G0W0@PBE calculations in VASP, done one candidate at a time, are used to find which of 14 crystals that contain germanium has a band gap within 0.2 eV of 3.9 eV. The atomic positions and cell shapes had already been relaxed with PBEsol, not with the method used for these calculations. The table gives the known mean atomic mass of every candidate.

```
candidate           mean atomic mass (u)
HfGe3O8 (Immm)                     43.70
SiGeO4 (I-4)                       27.45
HfGeO4 (Pmmn)                      52.52
SiGe (Cm)                          50.36
GeC (wurtzite)                     42.32
CsGeBr3 (R3m)                      89.05
SiGeO4 (Pmn2_1)                    27.45
SiGeO4 (I4_1md)                    27.45
Si3Ge (Pmn2_1)                     39.22
Os4Si3Ge (R3)                     114.73
GeO2 (Pbcn)                        34.88
SiGe3O8 (Immm)                     31.16
Ti2Pt2SiGe (P-4m2)                 97.77
Zn2GeSnO6 (R3)                     41.81
```

For crystals that contain germanium, earlier results suggest that the band gap is mostly smaller where the mean atomic mass is higher. We use this as a guide.

The search begins with SiGeO4 (I-4), for which the band gap is 7.9 eV.

The result is too high. Going to a higher mean atomic mass leads us to CsGeBr3 (mean atomic mass 89.05 u), with a result of 1.0 eV.

The result lies below the target, so we pick SiGe, whose mean atomic mass of 50.36 u is lower. Its result is 0.9 eV.

With SiGe, the result moved the wrong way. The rule of thumb is only a rough guide, and the mean atomic mass is not all that matters. We carry on. Because the last result is too low, the next choice is SiGe3O8, a crystal with a lower mean atomic mass (31.16 u). It gives 4.6 eV.

From a straight line through the two most recent results, the target corresponds to a mean atomic mass of about 34.79 u. The closest remaining crystal is GeO2 (34.88 u), with a result of 3.8 eV.

With this result inside the tolerance, the search stops here, after five runs.